At which biaxial strain in the (001) plane does the strain normal to the plane of HfSnS4 (Cmmm) reach -0.66 %, to within 0.10 %? We answer this with MACE-MPA-0 calculations in MACE. Keep in mind that runs can be done only at -1.5, -0.75, +0.75 and +1.5 %.

Starting at -0.75 %, we get 0.68 %. The current result is too high. We know that a crystal that is stretched in a plane usually gets thinner across it, so we move to +0.75 %, and the value there is -0.61 %. At +0.75 %, the result of -0.61 % meets the target of -0.66 %, after two runs.